We search 12 crystals of space group P3m1 for a minimum direct gap of 2.6 eV, within 0.1 eV, calculating one candidate at a time with G0W0@PBE in VASP. The calculations use crystal structures that had already been relaxed with another method, PBEsol. Each candidate's mean atomic mass is known already. These values are listed below.

| candidate | mean atomic mass (u) |
|---|---|
| AlIn2Sb3 | 104 |
| YAl2N3 | 31 |
| LaYTe3 | 122 |
| ScGaInN3 | 45 |
| Zn3TeSeS | 72 |
| ScAlInN3 | 38 |
| MgSiN2 | 20 |
| MgBeHgS3 | 55 |
| CaMgTe2 | 80 |
| AlIn2N3 | 50 |
| ZnBeHgTe3 | 110 |
| Ga3As2P | 65 |

For crystals of space group P3m1, earlier results indicate that the mean atomic mass and the minimum direct gap mostly move in opposite directions, with a higher mean atomic mass going with a smaller minimum direct gap. We let this guide the search. For the first candidate, AlIn2N3, the calculation gives 0.8 eV. The value is too low. A lower mean atomic mass should help, so we take MgSiN2, whose mean atomic mass is 20 u, and obtain 3.2 eV. On a straight line through the last two points, the target corresponds to a mean atomic mass of about 28 u. We therefore take YAl2N3, whose mean atomic mass of 31 u is the closest left, and obtain 3.6 eV. The result for YAl2N3 does not follow the expected trend and lies further from the target. So the mean atomic mass is not all that counts, and the search goes on. Since the result is above the target, we turn to a crystal with a higher mean atomic mass, namely ScGaInN3 (45 u). It gives 2.6 eV. We have therefore found the crystal in question and can stop here.